At which biaxial strain in the (11-20) plane does the volume per atom of InSb (wurtzite) come to 34.652 Å³, within 0.040 Å³? This is determined by calculations with PBE+D3(BJ) in VASP. The search is confined to -1, -0.5, 0, +0.5 and +1 %, since runs are possible at these settings only.

Starting at 0 %, the result is 35.044 Å³. Status: the value is too high. It is known that stretching a crystal usually gives it more volume. Setting -0.5 % lies on the side this indicates, and its result is 34.837 Å³. Fitting a straight line to the last two results puts the target near -0.95 %. A run at -1 %, the nearest available setting, yields 34.633 Å³. That meets the target of 34.652 Å³ within the set tolerance, so no further runs are needed.